## Strain along [100] under uniaxial stress required for a target density in PdPtSn8 (C222)

For PdPtSn8 (C222), the strain along [100] under uniaxial stress is sought at which the density equals 8.77 g/cm³ to within 0.01 g/cm³. The runs are done with PBEsol in VASP 6.6.1. The available settings are limited to -1.5, 0, +1.5 and +3 %.

A first calculation at 0 % yields 8.82 g/cm³. So far the value was too high. The next setting, +3 %, lies on the side indicated by the fact that stretching a crystal usually lowers its density. Its result was 8.72 g/cm³. A linear estimate from the last two results puts the target near +1.5 %. The closest setting is +1.5 %, which gives 8.78 g/cm³. The value is close enough to the target, so no further run is needed. The search took three runs.